For YScGaN3 (Imm2), the pressure is sought at which the density equals 6.041 g/cm³ within a tolerance of 0.020 g/cm³. The calculations use PBEsol in VASP. At settings other than 0, 5, 10 and 15 GPa, no runs could be done.

Starting at 15 GPa, one obtains 6.175 g/cm³. The current result is too high, and pressure raises the density. This fixes the side on which the next setting is chosen. At 10 GPa the calculation gives 6.048 g/cm³. The result therefore agrees with the target of 6.041 g/cm³ within the tolerance, and no further run is needed.